We want to know at which share of As replaced by P the band gap of InAs (zinc blende) comes to 1.091 eV, give or take 0.040 eV. The calculations were done with r2SCAN+D3(BJ) in GPAW 26.7.0. Before these calculations, the structures had been relaxed with PBEsol. I should say that runs are possible at 25, 50, 75 and 100 % and at nothing in between.

The first run was at 25 %, with a result of 0.339 eV.
Next comes 50 %, with a result of 0.572 eV. The reason for this choice is that the first run, at an end of the available settings, gave a value that was too low, which leaves only one side open.
The result moved towards the target but didn't reach it, so I went on to 75 %, which gave 0.825 eV.
Since the last step helped but didn't go far enough, I continued to 100 %. The result was 1.090 eV.
With 1.090 eV at 100 %, the target is met. In all, this took four runs.